### Finding the strain along [1-100] under uniaxial stress that gives MgZn3O4 (R3m) a chosen volume per atom

The target is a volume per atom of 11.77 Å³ for MgZn3O4 (R3m), with a tolerance of 0.01 Å³. Runs with rigid-ion Morse in LAMMPS 22 Jul 2025 are made at different values of the strain along [1-100] under uniaxial stress until it is met. Runs can be carried out at -3, -2, -1 and 0 %, and at no other setting.

The initial run is made at -1 % and gives 11.74 Å³.

So far the value is too low. The relevant fact is that stretching a crystal usually gives it more volume. Accordingly, 0 % is tried next. Its result is 11.77 Å³. This lies within the tolerance of the target, and the search ends.